Biaxial strain in the (0001) plane as a route to a target density in RbPb2PBr2 (P-6m2)

At which biaxial strain in the (0001) plane does the density of RbPb2PBr2 (P-6m2) reach 5.88 g/cm³, within 0.02 g/cm³? Calculations with PBE in VASP 6.6.1 answer this. A run can be set up at -2, -1, 0, +1 and +2 %, but not at any other setting.

The search starts at 0 %. The result is 5.71 g/cm³. The current result is too low, and stretching a crystal usually lowers its density. The search therefore continues with -2 %, which gives 5.87 g/cm³. This is within the tolerance, and the search ends after two runs.